The aim is to find the biaxial strain in its plane that gives YZrCl2 (single layer) a mean nearest-neighbour distance of 2.7217 Å, within 0.0010 Å. This is worked out with a series of calculations using r2SCAN in the unnamed code. Results can be obtained for 0, +1.2, +2.4 and +3.6 % and nothing in between.

The first run, at 0 %, gives 2.6998 Å. The value so far is too low. Since stretching a crystal usually moves its atoms apart, the next setting to try is +1.2 %, which gives 2.7071 Å. The linear estimate from the last two runs is about +3.6 %. The nearest setting to that is +3.6 %, and the run there gives 2.7220 Å. That is close enough, and the search ends.